# Identifying a crystal with a given mean nearest-neighbour distance among crystals that contain aluminium

The aim was to find, among 13 crystals that contain aluminium, a crystal whose mean nearest-neighbour distance equals 2.42 Å to within 0.03 Å. Each candidate was calculated in turn using r2SCAN-L in VASP.

The mean atomic mass, which is already known for every candidate, is listed below.

| candidate | structure | mean atomic mass (u) |
|---|---|---|
| AlP | rock salt | 29 |
| Sc3AlCu2 | P4/mmm | 48 |
| Ti6AlSnC2 | Fm-3m | 46 |
| AlCu2Mo3 | P4/mmm | 74 |
| RbAlC2O6 | R-3 | 23 |
| Al4Te3S | Pm-3m | 65 |
| Ti3AlCu2 | P4/mmm | 50 |
| VAl | Cmmm | 39 |
| AlGaInSb3 | I4mm | 96 |
| AlGaInAs3 | I4mm | 73 |
| AlGaInP3 | I4mm | 51 |
| AlGaInN3 | I4mm | 42 |
| Ti3AlC | Pm-3m | 37 |

Among crystals that contain aluminium, earlier results show that a higher mean atomic mass generally goes with a larger mean nearest-neighbour distance. This trend guided the choice of candidates. The search started with AlGaInAs3, yielding 2.54 Å. To lower the value, a candidate with a lower mean atomic mass was selected. AlGaInP3, with 51 u, gave 2.43 Å. As the value lies within the tolerance, this is the crystal sought, found after two runs.